### Screening of crystals with the cubic Laves structure for a prescribed density of states near the Fermi level

Target: density of states near the Fermi level of 1.031 states/eV per atom, tolerance 0.030 states/eV per atom. Candidates: 9 crystals with the cubic Laves structure. Method: r2SCAN+rVV10. Program: VASP. Calculations are made one candidate at a time.

Values of volume per atom for all candidates are available from earlier calculations and are given in the table.

```
candidate  volume per atom (Å³)
ZrCr2                    14.778
ZrCo2                    13.224
SrPd2                    20.012
ZrV2                     16.312
CaIr2                    17.742
CaRh2                    17.478
CaPt2                    18.565
ZrMo2                    18.182
ScNi2                    13.300
```

Among crystals with the cubic Laves structure, a larger volume per atom has mostly gone with a lower density of states near the Fermi level in earlier results. The next candidate is chosen on this basis.

Run 1, CaPt2: 0.666 states/eV per atom. Below target. Selecting a smaller volume per atom: ZrV2, volume per atom 16.312 Å³, result 2.016 states/eV per atom. Assuming a linear relation between the last two points gives 17.956 Å³. The remaining candidate closest to this in volume per atom is CaIr2 (17.742 Å³). Its value is 0.895 states/eV per atom. Joining the last two results by a straight line gives a volume per atom of about 17.569 Å³ for the target. The closest candidate left is CaRh2, at 17.478 Å³, which yields 1.014 states/eV per atom. This is the crystal that was looked for. No further candidates are examined.